Matching the maximum zone-centre phonon frequency without LO shift to a target across crystals of space group P3m1

Which of 11 crystals of space group P3m1 has a maximum zone-centre phonon frequency without LO shift of 909 cm⁻¹, within 20 cm⁻¹? The maximum zone-centre phonon frequency without LO shift is calculated with PET-MAD-S 1.6+D3(BJ) in UPET, one candidate at a time.

Table: volume per atom of each candidate, from earlier calculations.

| candidate | volume per atom (Å³) |
|---|---|
| Al4TeSe2S | 25.4 |
| Ga2In2SeS3 | 24.5 |
| CuBiPCl | 25.5 |
| Al2PN | 14.7 |
| TiSn2Se2S4 | 22.6 |
| GaIn7TeSe7 | 29.3 |
| Al2GaP2N | 16.7 |
| YAgSe2 | 25.9 |
| Ga2In2Se3S | 25.9 |
| Al2SbP | 24.5 |
| Si3GeC4 | 10.6 |

Earlier results for crystals of space group P3m1 show that those with a larger volume per atom mostly have a lower maximum zone-centre phonon frequency without LO shift. This guides the choice of candidates. Starting with Al2SbP, the maximum zone-centre phonon frequency without LO shift comes out at 412 cm⁻¹. Below the target. Next is Si3GeC4, whose volume per atom is smaller at 10.6 Å³, with a result of 896 cm⁻¹. It meets the target 909 cm⁻¹, and the search ends with this crystal.